Aim: a crystal among 14 crystals that contain aluminium with a formation energy of -0.324 eV/atom, within 0.020 eV/atom. Method: PBEsol in VASP 6.6.1, one candidate at a time.

The mean atomic mass is already known for each candidate:

```
candidate                  mean atomic mass (u)
TiTaAl2 (Pmmm)                            70.70
Al3In3P2N4 (Cm)                           45.28
Ti2Al2CN (Imm2)                           29.29
ScAl (CsCl type)                          35.97
Al5In3As8 (P3m1)                          67.42
NbAl3Ni2 (P4/mmm)                         48.54
AlInO3 (cubic perovskite)                 37.96
AlW (Cmmm)                               105.41
AlGa2InSb4 (R3m)                          96.04
Al3GaIn2SbAs5 (Cm)                        73.06
Al3In2SbAs4 (R3m)                         73.20
Y4AlGaAs6 (P3m1)                          75.16
AlPb2PS6 (Fm-3m)                          66.47
AlGa4InSb6 (R3)                           95.94
```

Among crystals that contain aluminium, a higher mean atomic mass has mostly gone with a higher formation energy in earlier results. I let this guide my choice.

For the first candidate, Al3In3P2N4, the result is -0.438 eV/atom. The value is below the target. I move to NbAl3Ni2, whose mean atomic mass is higher (48.54 u), and obtain -0.568 eV/atom. With NbAl3Ni2, the value moved away from the target. This shows that the mean atomic mass is not the only thing that counts. I continue. Since the result falls short of the target, I choose Al5In3As8, with a higher mean atomic mass of 67.42 u. It yields -0.316 eV/atom. That matches the target of -0.324 eV/atom within the tolerance, and I stop after three runs.